Which strain along [010] under uniaxial stress brings the volume per atom of SiGe (Cm) to 21.238 Å³? We accept results within 0.030 Å³. Each run is done with GPAW 26.7.0 at the PBEsol level. Runs can be done at -2.4, -1.2, 0, +1.2 and +2.4 % and nowhere else. Any answer has to come from one of these settings.

Run 1 is at 0 % and gives 21.451 Å³. The search stands at a value that is too high. It is known that stretching a crystal usually gives it more volume. Following that, the next setting is -2.4 %. It gives 21.145 Å³. A straight line through the last two runs reaches the target at about -1.7 %. The nearest available setting is -1.2 %, which gives 21.300 Å³. The target of 21.238 Å³ lies between the results for -2.4 % and -1.2 %. These two settings are neighbours. Neither result falls within the tolerance. The nearest is -1.2 %, at 21.300 Å³. A linear estimate puts the matching setting at about -1.7 %.

The runs above are summed up in the next table. Rows follow the order of the runs.

| strain (%) | volume per atom (Å³) |
|---|---|
| 0 | 21.451 |
| -2.4 | 21.145 |
| -1.2 | 21.300 |